### Searching films with (10-10) faces for a crystal with a chosen ionisation energy

Among 8 films with (10-10) faces, the search looks for one whose ionisation energy comes to 3.90 eV, give or take 0.07 eV, calculating candidates one by one with HSE06 in the unnamed plane-wave code. What earlier calculations tell us about the band gap of the candidates is summarised in this table.

```
candidate,crystal structure,film,band gap (eV)
ZrGe2O6(10-10),P-31m,12.7 Å,4.62
AlAgO2(10-10),P6_3/mmc,5.0 Å,2.49
CsIBr2(10-10),R-3m,11.1 Å,2.99
Mg3N2(10-10),P6_3/mmc,12.0 Å,1.26
SrNiO3(10-10),P6_3mc,9.3 Å,3.18
K2Ge2Pb2O7(10-10),P-3,10.0 Å,3.62
In2S3(10-10),R-3c,3.8 Å,2.96
AlCuO2(10-10),P6_3/mmc,7.4 Å,2.76
```

The choice is guided by a trend seen in earlier results for films with (10-10) faces: those with a larger band gap mostly have a higher ionisation energy as well. The calculation begins with AlAgO2(10-10) and returns 5.75 eV. The value lies above the target. A smaller band gap is needed, and Mg3N2(10-10), with 1.26 eV, gives 3.91 eV. This result is close enough to the target of 3.90 eV, which makes this crystal the one sought.